The task: find the share of N replaced by O at which Sc3GaN4 (Pmmm) has a lattice parameter a of 3.118 Å, give or take 0.001 Å. Each trial is a PBEsol calculation run in VASP. Keep in mind that results can be obtained for 0, 6.25, 12.5 and 25 % only, so those are the settings we can check.

At 6.25 %, the first calculation gives 3.123 Å. Since the result is too high and one point says nothing about the trend, we also try 25 %. This gives 3.109 Å.

The last two runs define a straight line that meets the target at around 12.9 %. At 12.5 %, the closest setting, we get 3.118 Å. This is within the tolerance, so the search ends here.